We searched for the biaxial strain in the (0001) plane that brought the in-plane stress of LiFe6Ge4 (R-3m) to 3.7 GPa, within 0.4 GPa, using PET-OMat-S calculations in UPET. Runs were limited to -1.5, -0.75, +0.75 and +1.5 %, and the answer was sought among these settings only.

The search began with a run at -0.75 % and a result of -2.3 GPa. The result was too low, and it is known that more stretching needs more tensile stress. The search therefore moved to +1.5 %, which gave 4.0 GPa. The value fell within the tolerance around the target of 3.7 GPa, which ended the search.